## Target density of Ca (diamond) reached through the pressure

The aim is a density of 0.89 g/cm³ for Ca (diamond), within 0.02 g/cm³. The pressure required is searched for with PBE in the unnamed code. Calculations are available for 0, 0.3, 0.7, 3, 5, 7.5 and 10 GPa only.

A first run at 0 GPa gives 0.83 g/cm³. The result is too low, and pressure raises the density. The next setting is therefore 0.7 GPa, for which 0.96 g/cm³ is obtained. A straight line through the last two runs reaches the target at about 0.32 GPa. The nearest available setting, 0.3 GPa, gives 0.89 g/cm³. This is within the tolerance, and the search is ended.